Calculations with G0W0@PBE, carried out in VASP for one candidate after another, are used to find which of 10 crystals of space group R3m has a minimum direct gap of 4.23 eV within 0.20 eV. For the structures themselves, a prior relaxation with PBEsol was used. The table below lists the mean atomic mass of each candidate, which is already known.

```
candidate	mean atomic mass (u)
ZrHfPb2O6	78.01
AlInAs2	72.91
RbO3F	30.49
ScZnGaO4	34.87
Al2O3	20.39
Zr2AuRhSn2	119.96
ScAlN2	24.99
AlGaSbAs	73.35
ZnGaPS	49.53
Ga2AsP	61.34
```

Among crystals of space group R3m, a higher mean atomic mass has mostly gone together with a smaller minimum direct gap in earlier results, and the search makes use of this.

Calculated first, Ga2AsP has a minimum direct gap of 1.85 eV. Below the target as it is, this result calls for a crystal with a lower mean atomic mass. The choice falls on Al2O3, with 20.39 u, which gives 6.58 eV. A linear estimate from the two latest results places the target near a mean atomic mass of 40.74 u. Among the remaining candidates, ScZnGaO4 (34.87 u) is closest, and its result is 4.24 eV. This crystal is the one sought, and the search ends after three runs.